I looked for a crystal among 8 crystals of space group I-4m2 whose shear modulus is 44 GPa to within 2 GPa, computing one at a time with PBEsol in CP2K. Previous calculations provide the mean nearest-neighbour distance for each candidate, listed below.

<table>
<tr><th>candidate</th><th>mean nearest-neighbour distance (Å)</th></tr>
<tr><td>HfTiSi2S8</td><td>2.1942</td></tr>
<tr><td>CdHg2S3</td><td>2.5526</td></tr>
<tr><td>SiGe9</td><td>2.4726</td></tr>
<tr><td>Al2InAsP2</td><td>2.4365</td></tr>
<tr><td>Sc2GeTe4</td><td>2.8827</td></tr>
<tr><td>GaB2PN2</td><td>1.7783</td></tr>
<tr><td>Li2InSbSe4</td><td>2.7853</td></tr>
<tr><td>WSiO4</td><td>1.8232</td></tr>
</table>

Among crystals of space group I-4m2, those with a larger mean nearest-neighbour distance have mostly had a lower shear modulus in earlier results. That guides which candidate to try. First candidate GaB2PN2, result 152 GPa. Since the value is too high, the next candidate is Li2InSbSe4, whose mean nearest-neighbour distance is larger (2.7853 Å). Result: 31 GPa. By a linear estimate the target needs a mean nearest-neighbour distance of about 2.6771 Å. I ran CdHg2S3 (2.5526 Å), the nearest remaining, and got 16 GPa. CdHg2S3 breaks the rule of thumb and moves away from the target. The mean nearest-neighbour distance isn't everything. As the value fell short of the target, HfTiSi2S8, whose mean nearest-neighbour distance is smaller at 2.1942 Å, was calculated next and gave 44 GPa. So this one matches 44 GPa, and the search ends here.